The aim here is to find the strain along [110] under uniaxial stress that gives SiC (zinc blende) a volume per atom of 10.40 Å³, within 0.02 Å³. All runs use PBEsol, in VASP 6.6.1. Runs are available only at -2.4, -1.2, 0, +1.2 and +2.4 %.

The first run, at 0 %, gives 10.35 Å³.

So far the value is too low. It is known that stretching a crystal usually gives it more volume. The search therefore moves to +1.2 %, which gives 10.44 Å³.

Between 0 % and +1.2 % there is no further setting. The target of 10.40 Å³ falls between their results, but neither lies within the tolerance. So the search stops here. The closer one is +1.2 %, giving 10.44 Å³. A linear estimate places the target at about +0.7 %.